The pressure at which the lattice parameter a of Cd3Ge3B2C2 (P-6m2) equals 3.576 Å within 0.002 Å is sought. Calculations are carried out with r2SCAN in VASP 6.6.1. Runs are restricted to the settings 0, 1.5, 3, 4.5 and 6 GPa.

The first run is made at 0 GPa and gives 3.601 Å. So far the result is too high. It is known that pressure usually shortens the lattice parameters. The search is therefore moved to 3 GPa, and 3.576 Å is obtained. The target is thereby met within the tolerance, so no further runs are made.